This section searches 15 crystals of three elements for a band gap of 1.093 eV, with a tolerance of 0.100 eV. We compute the band gap of one candidate after another with LDA in GPAW. A relaxation with PBEsol precedes these calculations and fixes the crystal structures.

For every candidate the mean atomic mass is already known. The table gives it.

| candidate | mean atomic mass (u) |
|---|---|
| ScHO2 (Pmn2_1) | 19.49 |
| Ni2MoSn (Heusler) | 83.01 |
| Cu4Ag3Pt (Pmm2) | 96.61 |
| K4ZnP2 (R-3m) | 40.53 |
| Na2CdSe2 (Ibam) | 63.27 |
| LiNO3 (R-3c) | 13.79 |
| InAlN2 (Pmn2_1) | 42.45 |
| AlCuRu (Imma) | 63.87 |
| GaB2As3 (Imm2) | 52.68 |
| Zr2TiN3 (P-3m1) | 45.39 |
| TiAl8Pt3 (C222) | 70.75 |
| TiSi5N8 (I-4) | 21.45 |
| ZnGeN2 (R-3m) | 41.51 |
| TaNbAl6 (C2/m) | 54.47 |
| MgRh2O4 (spinel) | 42.02 |

The choice of the next candidate follows a trend seen in earlier results for crystals of three elements: a higher mean atomic mass mostly comes with a smaller band gap.

The search starts with ScHO2. Its band gap is 4.285 eV.

We are above the target and move to Ni2MoSn, whose mean atomic mass of 83.01 u is higher. This gives 0.000 eV.

Drawing a straight line through the two latest results, we expect the target at a mean atomic mass of roughly 66.81 u. AlCuRu, with 63.87 u, lies nearest among the rest. It yields 0.000 eV.

Since the result falls short of the target, the next candidate has a lower mean atomic mass. We take InAlN2 (42.45 u) and find 1.118 eV.

This is the crystal the search looks for, and the search ends after four runs.